# A worked example: setting the mean nearest-neighbour distance of ZrTiPb2O6 (Amm2) through the thickness of a film with (010) faces

In this example we ask at which thickness of a film with (010) faces the mean nearest-neighbour distance of ZrTiPb2O6 (Amm2) reaches 2.0367 Å, within 0.0020 Å. We answer the question with calculations using MACE-MPA-0+D3(BJ) in MACE 0.3.16. The calculations can be carried out only at the following settings: 4, 8, 12 and 16.1 Å.

The first run, at 4 Å, gives 2.0013 Å. With the first run at an end of the range and its result too low, the remaining candidates lie on one side. 12 Å is run next and gives 2.0473 Å.

Since the results at 4 Å and 12 Å enclose the target, the next run is at 8 Å, between the two. The result is 2.0380 Å. The value agrees with the target of 2.0367 Å within the tolerance, which concludes the search after three runs.

The table below lists all the runs described above, in the order in which they were carried out.

```json
[
  {"thickness (Å)": 4, "mean nearest-neighbour distance (Å)": 2.0013},
  {"thickness (Å)": 12, "mean nearest-neighbour distance (Å)": 2.0473},
  {"thickness (Å)": 8, "mean nearest-neighbour distance (Å)": 2.0380}
]
```